Sought is the thickness of a film with (110) faces at which CoSi (CsCl type) has a maximum atomic spin moment of 0.36 μB (within 0.02 μB). Calculations with PBE in VASP are used for this. No settings other than 5.9, 7.9, 9.8 and 11.8 Å are accessible for the runs.

The search is started at 9.8 Å, where 0.61 μB results. This is too high, and with one run it is not yet known which way to go. A second run is made at 5.9 Å, giving 0.18 μB. Between 5.9 Å and 9.8 Å the target is crossed, so 7.9 Å is calculated next, with 0.37 μB as the result. With this, the target of 0.36 μB is met within the tolerance, and the search is ended.